## A screen of crystals that contain zinc by longitudinal speed of sound

Which of 8 crystals that contain zinc has a longitudinal speed of sound of 4.1 km/s, within 0.1 km/s? This is answered by calculating the longitudinal speed of sound of one candidate at a time, with PBEsol in VASP 6.6.1. The table below lists the mean atomic mass of each candidate, which was known before the search began.

\begin{tabular}{lrr}
\hline
candidate & structure & mean atomic mass (u) \\
\hline
Zn2SeS & P3m1 & 60.45 \\
Na4ZnCdS4 & I222 & 39.80 \\
Mg2Zn3CdO6 & Cm & 37.76 \\
Zn3HgSe4 & P-43m & 89.08 \\
ZnBe3SeS3 & R3m & 33.45 \\
Mg4ZnCdO6 & Pm & 30.92 \\
Zn4Se3S & P3m1 & 66.31 \\
ZnHgSe2 & P-4m2 & 105.98 \\
\hline
\end{tabular}

Within crystals that contain zinc, previous results show an opposite trend between the two properties: as the mean atomic mass increases, the longitudinal speed of sound mostly decreases. The next candidate is chosen with this in mind.

1. The search starts with Mg4ZnCdO6, whose longitudinal speed of sound turns out to be 7.4 km/s.
2. The last result is too high, so a crystal with a higher mean atomic mass is next: ZnHgSe2, whose mean atomic mass is 105.98 u. It gives 3.5 km/s.
3. A linear estimate from the last two results places the target near a mean atomic mass of 94.43 u. The closest remaining candidate is Zn3HgSe4, at 89.08 u. It gives 3.9 km/s.
4. That is below the target. The next candidate therefore has a lower mean atomic mass: Zn4Se3S, at 66.31 u, which gives 4.6 km/s.

The search ends here without a match. Judging by the results so far and by the rule that guided the search, the wanted crystal should have a mean atomic mass between 66.31 u and 89.08 u, but none of the untried candidates lies in that range. The closest result was that of Zn3HgSe4, at 3.9 km/s.